The lattice parameter a of LuYZrTa (Pmm2) is calculated at several values of pressure with r2SCAN in VASP, until it reaches 3.151 Å to within 0.005 Å. Results can only be obtained for 0, 2, 4 and 8 GPa.

The first run, at 4 GPa, gives 3.203 Å. At this stage the result is too high. It is known that pressure usually shortens the lattice parameters, so the search moved to 8 GPa, which gave 3.152 Å. As this is within the tolerance around the target, the search ends.